### Required biaxial strain in the (100) plane for a target maximum atomic spin moment in Ga2Fe6C (P4/mmm)

We need the biaxial strain in the (100) plane that brings the maximum atomic spin moment of Ga2Fe6C (P4/mmm) to 2.22 μB, within 0.01 μB. Runs are made with LDA in SIESTA. The crystal structures were relaxed beforehand with PBEsol. Runs are possible at -3.6, -2.4, -1.2 and 0 % only.

First run, at -2.4 %: 2.19 μB.

Too low. The direction is not yet known. A probe at 0 % gives 2.24 μB.

The last two points, joined by a straight line, hit the target near -1.0 %. Next run: -1.2 %. Result: 2.22 μB.

This is within the tolerance. The search ends after three runs.